Fermi velocity of HgSiBi2 (P3m1) and the pressure required for a given value

At what pressure does the Fermi velocity of HgSiBi2 (P3m1) reach 5.06 ×10⁵ m/s, within 0.04 ×10⁵ m/s? Calculations with r2SCAN in VASP are used to answer this. All structures used here had first been relaxed with PBEsol. The settings open to calculation are restricted to 0, 1.5, 4.5 and 6 GPa.

Starting at 6 GPa, one obtains 5.36 ×10⁵ m/s.

At the extreme setting used first, the value was too high. This leaves only the settings on one side to be tried. The run at 4.5 GPa gives 5.08 ×10⁵ m/s. This falls within the tolerance of the target, so the search ends.